### Screening crystals that contain gadolinium for a target net spin moment per atom

The target is a net spin moment per atom of 0.684 μB within 0.100 μB. Candidates are 14 crystals that contain gadolinium, calculated successively with PBE in VASP. From earlier calculations, the candidates have the following mean nearest-neighbour distances:

```
candidate   structure  mean nearest-neighbour distance (Å)
GdMgHgPt        F-43m                               3.0303
KGdIr2S6       P4/mmm                               2.5181
GdFe2Ge2       I4/mmm                               2.5015
GdGa3O6            Cm                               1.9239
GdAlO3           C2/m                               1.9876
Gd2AlCo2As       P4mm                               2.5994
GdY2Fe9           R3m                               2.5832
GdTlHg       P6_3/mmc                               3.0910
GdCl3          P6_3/m                               2.8141
GdBi        rock salt                               3.2010
GdY2SbC        P4/mmm                               2.6455
GdNi             Cmcm                               2.7412
GdMn2Sb2        P-3m1                               2.8059
LaGd3S6          P3m1                               2.7924
```

The choice is guided by earlier results for crystals that contain gadolinium: those with a larger mean nearest-neighbour distance mostly have a larger net spin moment per atom.

1. First, GdY2Fe9 is calculated: 2.017 μB.
2. The result exceeds the target. Next is GdGa3O6, with a smaller mean nearest-neighbour distance of 1.9239 Å, which yields 0.700 μB.

With this result, the crystal matching 0.684 μB is found.